Target: a band gap of 2.72 eV, within 0.10 eV, among 17 crystals that contain germanium. Candidates are computed in turn with HSE06@PBE in GPAW 26.7.0. Relaxation of the structures was done earlier with rev-vdW-DF2, not with the method used here. Each candidate's mean atomic mass is known beforehand and listed below.

| candidate | structure | mean atomic mass (u) |
|---|---|---|
| GePbSeS | Pmn2_1 | 98 |
| GeO | Pmn2_1 | 44 |
| GeSiC2 | P-3m1 | 31 |
| Ge3PbTeSe2S | Pm | 93 |
| Mg3GeO4 | C2/m | 26 |
| Ge4SeS3 | Pm | 58 |
| MgGeO2 | Cm | 32 |
| Ge4TeSeS2 | Cm | 70 |
| Ge4Se3S | R3m | 70 |
| Ge7SnSe8 | Cm | 79 |
| BaGeBr4 | P4/nmm | 88 |
| Ge3PbSe3S | Pm | 87 |
| GeSe2 | I-42d | 77 |
| GeSnF4 | P4/nmm | 45 |
| Zn2GeSe3 | P3m1 | 73 |
| GeSnSe2 | Cm | 87 |
| Ge6Sn2Se5S3 | Pm | 73 |

Since a higher mean atomic mass has mostly meant a smaller band gap for crystals that contain germanium in earlier results, the next candidate is picked by its mean atomic mass.

First up is Ge4TeSeS2, at 1.16 eV. To go up, the next choice is MgGeO2, whose mean atomic mass of 32 u is lower. It gives 2.15 eV. The result is too low. Next comes Mg3GeO4, whose mean atomic mass is lower (26 u). It gives 2.78 eV. This is the crystal that was wanted, and the search ends.